We sought, among 9 crystals of four elements, a crystal with an effective hole mass of 1.963 mₑ to within 0.070 mₑ. Candidates were calculated one after another with r2SCAN using the unnamed plane-wave code. For each candidate, the band gap is already available from earlier calculations and is given in the table below.

```
candidate     structure  band gap (eV)
Mg4CdHg5Te10         C2           0.84
NbAlPb2O6          Amm2           2.36
AlGaInAs3            Cm           1.05
Mg2GeSnAs4          I-4           1.10
Al5GaAs3P3         P3m1           1.69
Al4CdAs4Se          R3m           1.94
Al2Cu2TeS3           C2           1.62
Ba3SrMo4O16          P1           4.41
MgAlGaSe4           I-4           2.93
```

Among crystals of four elements, a larger band gap has mostly been found together with a larger effective hole mass in earlier results, and the selection of candidates was guided accordingly.

The search started with Al5GaAs3P3, whose effective hole mass comes out as 0.324 mₑ. With the value below the target, the search moved to MgAlGaSe4, a crystal with a larger band gap (2.93 eV), which gives 0.659 mₑ. As the result falls short of the target, we turned to a crystal with a larger band gap, namely Ba3SrMo4O16 (4.41 eV), which yields 3.323 mₑ. The search concluded without a match. On the basis of the results obtained and the rule that guided the selection, the desired crystal should have a band gap between 2.93 eV and 4.41 eV, but none of the untried candidates falls within this interval. The closest result was that of MgAlGaSe4, at 0.659 mₑ.